### Finding the biaxial strain in the (001) plane that gives GaIn3P4 (Amm2) a chosen volume per atom

The target is a volume per atom of 24.50 Å³ for GaIn3P4 (Amm2), within 0.03 Å³, and the variable to adjust is the biaxial strain in the (001) plane. Each run was a calculation with r2SCAN in VASP 6.6.1. For this part of the report, the only settings that could be modelled were 0, +0.75, +1.5 and +2.25 %.

A first run was made at 0 %, and the result is 24.31 Å³.

It is known that stretching a crystal usually gives it more volume. As the result up to this point was too low, this pointed towards +0.75 %, which gave 24.49 Å³.

This is close enough to 24.50 Å³ to meet the tolerance, and so the search ended.